### How to set the share of Ta replaced by Nb so that TaSi2 (P6_222) reaches a chosen volume per atom

At what share of Ta replaced by Nb does TaSi2 (P6_222) reach a volume per atom of 14.70 Å³, to within 0.01 Å³? Calculations with PET-OMat-S in UPET can settle this. The settings available are 0, 33.3, 66.7 and 100 %. No other values can be run.

At 33.3 % the result is 14.73 Å³.

Too high, but a single run doesn't show the trend. A second run at 0 % gives 14.70 Å³. The result is within the tolerance around the target, which ends the search after two runs.